Calculations with PET-OMat-S (UPET 0.3.1) are used to find the pressure that brings the lattice parameter c of NiPdSi2 (P2_1) to 4.5692 Å, within 0.0040 Å. Calculations are available only at the following settings: 0, 4, 8 and 12 GPa.

At 0 GPa, the initial calculation yields 4.6613 Å. The result so far is too high. Given that pressure usually shortens the lattice parameters, 4 GPa is chosen next and yields 4.6324 Å. Taking the last two results as linear gives about 12.7 GPa for the target. The nearest available setting is 12 GPa, with 4.5713 Å. This lies within the tolerance, and the search ends.